For Cs2RbF3 (I4/mmm), the biaxial strain in the (110) plane required for a band gap of 5.097 eV within 0.010 eV is located by successive PBE runs in VASP. Calculations are available only at the following settings: -1.2, 0, +1.2 and +2.4 %.

Starting at 0 %, the calculation returns 5.189 eV.

Since the value is too high and its dependence on the setting is unknown, a second point at -1.2 % is calculated: 5.223 eV.

The linear estimate is +3.2 %. The nearest setting, +2.4 %, is calculated next and gives 4.995 eV.

A straight line through the last two runs reaches the target at about +0.8 %. The nearest available setting, +1.2 %, gives 5.092 eV.

The target of 5.097 eV is thus reached within tolerance after four runs.

All runs described above are listed below in the order performed.

```
strain (%)  band gap (eV)
0                   5.189
-1.2                5.223
2.4                 4.995
1.2                 5.092
```